Screening crystals of two elements for a target longitudinal speed of sound

Among 13 crystals of two elements, a crystal is sought whose longitudinal speed of sound equals 5.1 km/s to within 0.1 km/s. Candidates are calculated one after the other with PET-OMat-S in UPET 0.3.1. The table below gives, for each candidate, the volume per atom from earlier calculations.

| candidate | volume per atom (Å³) |
|---|---|
| Re3W (P4/mmm) | 15.409 |
| LaS (rock salt) | 25.393 |
| IrPb (NiAs type) | 21.689 |
| Nb6W (Fmmm) | 17.951 |
| VRu3 (Cu3Au type) | 13.718 |
| NiSi2 (fluorite) | 13.335 |
| SnO (rock salt) | 16.770 |
| WMo3 (P4/mmm) | 15.883 |
| ThAl (Cmcm) | 26.768 |
| MgS (wurtzite) | 23.078 |
| PdPt3 (Cu3Au type) | 15.491 |
| Pd2Ir7 (P-31m) | 14.653 |
| CaHg (CsCl type) | 27.472 |

Among crystals of two elements, a larger volume per atom has mostly gone with a lower longitudinal speed of sound in earlier results, and the search makes use of this.

The first crystal calculated is PdPt3, with the result 3.9 km/s. The result lies below the target. Moving to a smaller volume per atom, the next candidate is NiSi2, at 13.335 Å³, and it gives 6.4 km/s. A straight line through the last two results puts the target at a volume per atom of about 14.456 Å³. Of those left, Pd2Ir7 comes nearest (14.653 Å³), and it gives 4.9 km/s. A straight line through the last two results puts the target at a volume per atom of about 14.477 Å³. Of the remaining candidates, VRu3 comes nearest (13.718 Å³), and it gives 6.3 km/s. After four runs, no crystal satisfying the criterion has been found. The results obtained and the rule that directed the search indicate a volume per atom in the range from 13.718 Å³ to 14.653 Å³ for the wanted crystal. No candidate that has not yet been tried lies in this range. The nearest value recorded is 4.9 km/s, for Pd2Ir7.